# Finding the strain along [1-100] under uniaxial stress that gives Zn8Se3S5 (P3m1) a chosen mean nearest-neighbour distance

What strain along [1-100] under uniaxial stress brings the mean nearest-neighbour distance of Zn8Se3S5 (P3m1) to 2.340 Å? We accept anything within 0.001 Å and find it with PBEsol calculations in VASP. The settings we can run are -2, -1, 0, +1 and +2 %, and those are the only ones available to us.

First we try 0 %. The result is 2.345 Å. The result is too high. It helps to recall that stretching a crystal usually moves its atoms apart. Following that, we try -2 %, which gives 2.340 Å. This is close enough to 2.340 Å, and we can stop after two runs.